At which pressure does the mean nearest-neighbour distance of TiB2 (P6/mmm) reach 1.9260 Å, within 0.0020 Å? This was determined by PBE calculations in VASP 6.6.1. Results can be obtained at 0, 4, 8, 12 and 16 GPa, but not at intermediate or further settings.

The first run, at 8 GPa, gives 1.9422 Å. The result up to this point is too high. Given that pressure usually brings the atoms closer together, the setting 16 GPa is taken next, and it gives 1.9257 Å. This agrees with the target of 1.9260 Å within the tolerance, and the search ends after two runs.